Question: which of 10 crystals of three elements has a Debye temperature of 498.04 K, within 20.00 K? Method: PET-OMat-S in UPET 0.3.1, one candidate per run. Earlier calculations provide these values of the mean nearest-neighbour distance:

| candidate | structure | mean nearest-neighbour distance (Å) |
|---|---|---|
| TaAlGa2 | I-4m2 | 2.707 |
| HfPdGe | half-Heusler | 2.658 |
| Li8TaO6 | R-3 | 1.936 |
| NbCrN2 | R-3m | 2.104 |
| NiCuPt | half-Heusler | 2.433 |
| Al2NiS4 | C2/m | 2.381 |
| CdHgS2 | R3m | 2.578 |
| WMoC | I4_1md | 2.064 |
| ZrHf3N4 | R-3m | 2.261 |
| Hf3WO8 | Amm2 | 2.103 |

Among crystals of three elements, those with a larger mean nearest-neighbour distance mostly have a lower Debye temperature. The search uses this as a guide. Starting with HfPdGe gives 283.90 K. Below the target. The search turns to ZrHf3N4, whose mean nearest-neighbour distance is 2.261 Å, a smaller value. Its result is 487.06 K. The crystal meets the target. No further candidates are needed.